The target is a mean nearest-neighbour distance of 2.8952 Å for La2Hg3Pt3 (Amm2), within 0.0020 Å, and the setting to find is the biaxial strain in the (001) plane. The runs used r2SCAN in VASP 6.6.1. Settings other than -2.4, -1.6, -0.8 and 0 % cannot be run.

Starting at -2.4 % gives 2.8651 Å. The value so far is too low. Since stretching a crystal usually moves its atoms apart, the next run was -1.6 %, which gave 2.8797 Å. Drawing a straight line through the last two results puts the target near -0.75 %. I ran the nearest setting, -0.8 %, and got 2.8953 Å. This meets the target of 2.8952 Å within the tolerance, and the search stops after three runs.